The question addressed here is at which biaxial strain in its plane the band gap of GaInS2 (single layer) reaches 3.1 eV, within 0.1 eV. It is answered by HSEsol calculations in VASP 6.6.1. The calculations were performed on structures relaxed beforehand with PBE. Runs can be performed at -2, -1, 0, +1 and +2 % and at no other settings.

At 0 %, the first calculation yields 2.7 eV. The first result lies below the target, but the direction in which to proceed cannot be inferred from one run. At -1 %, the value is 2.9 eV. A straight line through the last two runs reaches the target at about -2.0 %. The nearest available setting, -2 %, gives 3.1 eV. Since this is within the tolerance, the search terminates here, having required three runs.